**Tuning Ga2In2AsN3 (P3m1) to a set lattice parameter a through the pressure**

The lattice parameter a of Ga2In2AsN3 (P3m1) depends on the pressure. Which pressure gives 3.2057 Å, within 0.0020 Å? PBE+D3(BJ) calculations in the unnamed plane-wave code are used to find out. Runs are available only at 0, 1, 2, 3 and 4 GPa.

At 0 GPa, the first run gives 3.2431 Å.
The value is too high, and pressure usually shortens the lattice parameters. So 2 GPa comes next. It gives 3.2233 Å.
By a straight line through the last two results, the target lies near 3.8 GPa. So the next run is at 4 GPa. It gives 3.2060 Å.
This meets the target. At 4 GPa the value is 3.2060 Å. The search took three runs.